Screening of point defects in crystals that contain silver for a target change in volume per atom

Among 10 point defects in crystals that contain silver, a crystal with a change in volume per atom of −0.7 %, within 0.1 %, is sought. Candidates are calculated one after the other with LDA in SIESTA. Earlier calculations provide the distance to the site's neighbours of every candidate, as shown below.

| candidate | crystal structure | defect | mean distance to neighbours (Å) |
|---|---|---|---|
| In5AgS8 | F-43m | 10% Zn | 2.5097 |
| MgAgSb | half-Heusler | S-doped, cell of 24 atoms | 2.7449 |
| SrAgAs | P6_3/mmc | 12.5% Cd | 2.6189 |
| Ag3SbS3 | R3c | N-doped, cell of 28 atoms | 2.1058 |
| Ag2AuSn | P3m1 | 25% Cd | 3.0531 |
| CuAg5Sn2 | P2_1/m | 12.5% Bi | 2.9642 |
| AlAgSb4O12 | P2/m | 12.5% Sn | 2.0751 |
| AlAgTe2 | R-3m | Sb-doped, cell of 28 atoms | 2.8138 |
| AgI | rock salt | 6.25% S | 2.5480 |
| Ag2O | Cmme | 25% N, +1.6% biaxial strain in the (110) plane | 1.9816 |

Among point defects in crystals that contain silver, a larger distance to the site's neighbours has mostly been found together with a larger change in volume per atom in earlier results. The choice of the next candidate is guided by this.

A first calculation was made for CuAg5Sn2 with 12.5% Bi, giving 1.2 %. The last result lies above the target, which points to a crystal with a smaller distance to the site's neighbours. AgI with 6.25% S, at 2.5480 Å, produces −1.8 %. According to a straight line through the last two results, a distance to the site's neighbours of about 2.7006 Å is needed. The nearest remaining candidate, S-doped MgAgSb (2.7449 Å), gave −1.4 %. To bring the result up, a candidate with a larger distance to the site's neighbours is needed. The next calculation is for Sb-doped AlAgTe2, with a distance to the site's neighbours of 2.8138 Å, and gives −0.3 %. At this stage the search is considered complete, with no crystal found. The results so far, read together with the search rule, point to a distance to the site's neighbours between 2.7449 Å and 2.8138 Å. No untried candidate is located in that range. Of all the results, the one for Sb-doped AlAgTe2 came closest, at −0.3 %. The total effort amounted to four runs.